**Selection of a crystal with a target density of states near the Fermi level from films that contain calcium**

Among 10 films that contain calcium, a crystal is sought whose density of states near the Fermi level equals 0.550 states/eV per atom to within 0.070 states/eV per atom. Candidates are calculated one after the other with PBEsol in SIESTA.

Values of the mean nearest-neighbour distance, known from earlier calculations, are tabulated below for all candidates.

```
candidate         crystal structure                     film  mean nearest-neighbour distance (Å)
Ca2Cu(010)                     Pnma                    8.3 Å                               2.7569
CaCo2SbAs(101)                    –   7 Å, Sb at the surface                               2.4337
Ca2N(11-20)                    R-3m                    8.9 Å                               2.2687
CaYAl4Si4(11-20)                  –    8 Å, Y at the surface                               2.5959
CaIn(100)                    I4/mmm                    7.3 Å                               3.1530
Ba2Ca3(110)                       –  10 Å, Ba at the surface                               3.7563
Ca3La2(110)                       –  10 Å, La at the surface                               3.7309
SrCaLa2(11-20)                    –   8 Å, Ca at the surface                               3.6322
CaCo2AsP(101)                     –    7 Å, P at the surface                               2.3277
Ca2La3(0001)                      –  15 Å, Ca at the surface                               3.6581
```

Among films that contain calcium, a larger mean nearest-neighbour distance has mostly gone with a higher density of states near the Fermi level in earlier results, and the search makes use of this.

The first candidate is SrCaLa2(11-20), whose density of states near the Fermi level comes out as 1.858 states/eV per atom.

Since the value is too high, a candidate with a smaller mean nearest-neighbour distance follows, namely CaYAl4Si4(11-20) with 2.5959 Å. The calculation gives 0.448 states/eV per atom.

A straight line through the last two results puts the target at a mean nearest-neighbour distance of about 2.6709 Å. Of the remaining candidates, Ca2Cu(010) comes nearest (2.7569 Å), and it gives 0.765 states/eV per atom.

After three runs, no crystal satisfying the criterion has been found. The results obtained and the rule that directed the search indicate a mean nearest-neighbour distance in the range from 2.5959 Å to 2.7569 Å for the wanted crystal. No candidate that has not yet been tried lies in this range. The nearest value recorded is 0.448 states/eV per atom, for CaYAl4Si4(11-20).